## Looking for a target volume per atom among crystals of space group C2

This search goes through 12 crystals of space group C2 to find one with a volume per atom of 7.5 Å³, within 0.7 Å³. The volume per atom is calculated for one candidate at a time, using PBE in VASP. We already have the mean atomic mass for each candidate, so we list it here:

```
candidate     mean atomic mass (u)
Rb3KPd6Te8                  108.60
Mn4Pt3Si                    104.13
Sc3AlGa2B2N8                 27.19
Ga6Sb2AsP3                   69.14
SiC3                         16.03
CoNi3B2                      42.77
LaLuNb2O8                    52.31
ScAlSi2O7                    21.83
Ag6TeSI2                    106.07
TaNbP2                       83.95
Al2Ga4As3P2N                 52.80
Ti4Si7Ge                     38.39
```

The choice is guided by a trend seen in earlier results for crystals of space group C2: the ones with a higher mean atomic mass mostly have a larger volume per atom.

Our first calculation is for Ga6Sb2AsP3. The result is 24.1 Å³. The result is above the target, so we move to a lower mean atomic mass and try SiC3, at 16.03 u. It gives 7.7 Å³. This is close enough to the target of 7.5 Å³, so the search ends with this crystal after two runs.